Among 10 crystals of two elements, the search is for one with a density of 6.5 g/cm³ within 0.3 g/cm³, using r2SCAN calculations in VASP, one candidate at a time.

Known in advance, the mean atomic mass of the candidates is shown below.

| candidate | structure | mean atomic mass (u) |
|---|---|---|
| NbP | P4/nmm | 61.9 |
| MoSb2 | P-6m2 | 113.2 |
| MgO | R3m | 20.2 |
| YN | zinc blende | 51.5 |
| KCl | rock salt | 37.3 |
| CsI | rock salt | 129.9 |
| HBr | Cmc2_1 | 40.5 |
| Ag3O | P-31m | 84.9 |
| CuO | CsCl type | 39.8 |
| Ni3Ge | Cu3Au type | 62.2 |

Guiding the choice is a trend seen in earlier results for crystals of two elements, where a higher mean atomic mass mostly goes with a higher density. The first candidate is MoSb2, with a density of 7.7 g/cm³. Too high. Next comes Ag3O, whose mean atomic mass is lower, at 84.9 u, and its result is 9.2 g/cm³. Moving away from the target, the result for Ag3O goes against the rule of thumb, and the mean atomic mass is evidently not all that counts. The search goes on. With the result too high, YN is chosen for its lower mean atomic mass of 51.5 u. It yields 4.7 g/cm³. From a linear estimate through the last two results, the target lies near a mean atomic mass of 64.9 u. The closest remaining candidate is Ni3Ge, at 62.2 u, which gives 9.4 g/cm³. Linear estimation from the last two results suggests a mean atomic mass of about 55.6 u. With 61.9 u, NbP is the nearest candidate left. It yields 6.3 g/cm³. That value lies close enough to 6.5 g/cm³, and this crystal ends the search after five runs.